The task is to locate the pressure at which GaN (wurtzite) reaches a band gap of 3.378 eV, with a tolerance of 0.020 eV. Calculations were done with GLLB-SC in GPAW. The crystal structures had been relaxed with PBE before these calculations. Only the following settings can be checked: 0, 2.5, 5, 7.5 and 10 GPa.

Run 1 was made at 7.5 GPa and gave 3.276 eV. A second point is needed to find the direction, as the value is too low. At 5 GPa it is 3.153 eV. A straight line through the last two runs reaches the target at about 9.6 GPa. The nearest available setting is 10 GPa, which gives 3.389 eV. The result meets the target (3.378 eV) within tolerance. Search complete.